Finding a crystal with a target maximum atomic spin moment among crystals with the cubic Laves structure

Using VASP with PBEsol, we calculate the maximum atomic spin moment of 12 crystals with the cubic Laves structure one by one until one comes to 2.42 μB, within 0.30 μB.

Below is the volume per atom of each candidate, as obtained in earlier calculations.

```
candidate  volume per atom (Å³)
Li2Eu                     26.57
TmAl2                     19.63
TiZn2                     14.47
YFe2                      15.04
LuMn2                     14.35
Co2W                      11.60
EuAl2                     20.92
GdAl2                     20.01
ErAl2                     19.71
GdMg2                     25.60
SrCo2                     16.36
MgRu2                     15.58
```

Among crystals with the cubic Laves structure, a larger volume per atom has mostly gone with a larger maximum atomic spin moment in earlier results, and the search uses this as a guide. We begin with LuMn2, which gives 0.28 μB. The result falls short of the target. We move to a larger volume per atom and take SrCo2 (16.36 Å³), which yields 1.39 μB. Linear estimate from the last two results: a volume per atom of about 18.23 Å³. The nearest remaining candidate, TmAl2 at 19.63 Å³, gives 1.29 μB. Contrary to the rule of thumb, the result for TmAl2 is further from the target. So the volume per atom does not fully determine the outcome. The search goes on. Since the value is below the target, we turn to EuAl2, with a larger volume per atom of 20.92 Å³. It returns 6.53 μB. A linear estimate from the last two results gives a volume per atom of about 19.91 Å³. The closest remaining candidate is GdAl2, at 20.01 Å³, which yields 6.92 μB. With GdAl2, the result moved away from the target despite its volume per atom. The volume per atom is therefore not all that counts, and we continue. Since the value is above the target, we turn to ErAl2, with a smaller volume per atom of 19.71 Å³. It returns 2.48 μB. The result is close enough to 2.42 μB, and this crystal completes the search.